I am searching for the biaxial strain in its plane that brings the electron affinity of WMoS4 (single layer) to 4.372 eV, within 0.020 eV. Each run is a PBE calculation in Quantum ESPRESSO. I can only run the calculations at -1.5, -0.75, 0, +0.75 and +1.5 %.

First setting tried: 0 %. Result: 4.128 eV. The value is below the target. To find out which way to move, I ran -1.5 %, which gives 3.976 eV. Wrong direction. Next is +0.75 %, on the other side, which gives 4.242 eV. The last two runs, joined by a straight line, point to about +1.85 %. The closest I can take is +1.5 %, which gives 4.360 eV. This is within tolerance, so the search ends after four runs.